# A target minimum direct gap among crystals of three elements

Which of 12 crystals of three elements has a minimum direct gap of 2.257 eV, within 0.090 eV? The minimum direct gap is calculated with r2SCAN+rVV10 in VASP, one candidate at a time. Before these calculations, the structures had already been relaxed with rev-vdW-DF2. Before any calculation, the mean atomic mass of every candidate is at hand:

| candidate | mean atomic mass (u) |
|---|---|
| ScBN2 (P3m1) | 20.9 |
| Mo2TeSe3 (P3m1) | 92.7 |
| GeBi4Te7 (P-3m1) | 150.1 |
| Sb2TeSe2 (R-3m) | 105.8 |
| AlB3N4 (P-6m2) | 14.4 |
| MoTeSe (P-6m2) | 100.8 |
| MgPbO2 (P4mm) | 65.9 |
| MgSnO2 (P4/nmm) | 43.8 |
| B2SbN3 (P-3m1) | 30.9 |
| BSbN2 (Amm2) | 40.1 |
| AlB5P6 (Pm) | 22.2 |
| AlBN2 (C2/m) | 16.5 |

The choice of candidates draws on a trend seen in crystals of three elements. There, a higher mean atomic mass mostly goes with a smaller minimum direct gap. Starting with GeBi4Te7, we get 0.611 eV. This is below the target. A candidate with a lower mean atomic mass should help, and Mo2TeSe3 has one, at 92.7 u. Its result is 1.098 eV. The result falls short. We turn to a crystal with a lower mean atomic mass: MgSnO2, at 43.8 u. Its result is 2.202 eV. The result falls within the tolerance. This is the crystal the search set out to find.